The biaxial strain in its plane at which Sb2Te2S (single layer) reaches a given band gap

The runs below search for the biaxial strain in its plane that gives Sb2Te2S (single layer) a band gap of 1.209 eV, allowing 0.008 eV either way. They were done with r2SCAN in VASP 6.6.1. Within this data set, results can only be looked up at -2.4, -1.2, 0, +1.2 and +2.4 %.

At +1.2 %, the first calculation gives 1.089 eV. The value is below the target, and a single run does not show the direction to take. A second run at −1.2 % gives 1.187 eV. The direction was right, but the step was too short. The next run, at −2.4 %, gives 1.227 eV. No setting meets the tolerance. The target of 1.209 eV lies between the results for −2.4 % and −1.2 %, which are neighbouring settings, but neither result is close enough. The closest is −2.4 %, with 1.227 eV. A straight line between the two results reaches 1.209 eV at about −1.9 %.